Matching a chosen ionisation energy among films with (110) faces: a worked exercise

The task is to find, among 11 films with (110) faces, a crystal with an ionisation energy of 5.263 eV, within 0.090 eV. The ionisation energy is computed for one candidate after another, using PBE in Quantum ESPRESSO 7.5. For each candidate, the mean nearest-neighbour distance is known from earlier work. We list them here.

\begin{tabular}{lrrr}
\hline
candidate & crystal structure & film & mean nearest-neighbour distance (Å) \\
\hline
Y2Sc2InN5(110) & I4/mmm & 9.5 Å & 2.253 \\
SnS(110) & Pnma & 5.7 Å & 2.518 \\
HgTe(110) & – & 14 Å, Te at the surface & 2.827 \\
RbAu(110) & CsCl type & 17.8 Å & 3.591 \\
ZrGeTe4(110) & Cmc2\_1 & 7.7 Å & 2.742 \\
SnPb2S3(110) & I4/mmm & 6.0 Å & 2.652 \\
TaAlO4(110) & I4\_1md & 9.2 Å & 1.882 \\
InSb(110) & – & 9 Å, Sb at the surface & 2.857 \\
InN(110) & zinc blende & 12.5 Å & 2.148 \\
MgZnO2(110) & P4/mmm & 4.3 Å & 2.128 \\
AlN(110) & zinc blende & 9.3 Å & 1.857 \\
\hline
\end{tabular}

For films with (110) faces, earlier results link the mean nearest-neighbour distance to the ionisation energy. A larger mean nearest-neighbour distance mostly comes with a lower ionisation energy. The search follows this trend.

1. We start with ZrGeTe4(110). The calculation gives 4.735 eV.
2. The result falls short of the target. The next candidate should have a smaller mean nearest-neighbour distance. We take SnS(110), whose mean nearest-neighbour distance is 2.518 Å, and obtain 5.295 eV.

This is within the tolerance. So this crystal is the one we were looking for.